The goal is the biaxial strain in the (001) plane that brings the density of ZrHf3O8 (Pmm2) to 9.05 g/cm³, with a tolerance of 0.02 g/cm³. The runs use PET-OMat-S in UPET. For this question, the workflow performs runs at -1.6, -0.8, 0, +0.8 and +1.6 % and at no intermediate setting.

The search begins at +0.8 %, with a result of 9.10 g/cm³. The value so far is too high. Since stretching a crystal usually lowers its density, the search moves to +1.6 %, which gives 8.99 g/cm³. The target of 9.05 g/cm³ lies between the results for +0.8 % and +1.6 %, which are neighbouring settings, but neither result falls within the tolerance. The closest is +0.8 %, with 9.10 g/cm³. A straight line between the two results reaches the target at about +1.16 %.